# Setting the biaxial strain in the (001) plane to reach a chosen density in HfSiO4 (I4_1/amd)

The aim is to find the biaxial strain in the (001) plane that gives HfSiO4 (I4_1/amd) a density of 6.682 g/cm³, to within 0.030 g/cm³. We run calculations with PBEsol in the unnamed plane-wave code to find it. Only the following settings are possible for the runs: -3, -1.5, 0, +1.5 and +3 %.

At 0 %, the first run gives 6.953 g/cm³. The result was too high, so the setting had to change. From physics, stretching a crystal usually lowers its density. This points to +1.5 %, which gave 6.809 g/cm³.

Fitting a straight line to the last two runs, we expect the target at about +2.8 %. We run at +3 %, as close as we can get. The result is 6.664 g/cm³. So the target of 6.682 g/cm³ is met within the tolerance. It took three runs.

The table below lists all runs in the order they were made.

```
strain (%),density (g/cm³)
0,6.953
1.5,6.809
3,6.664
```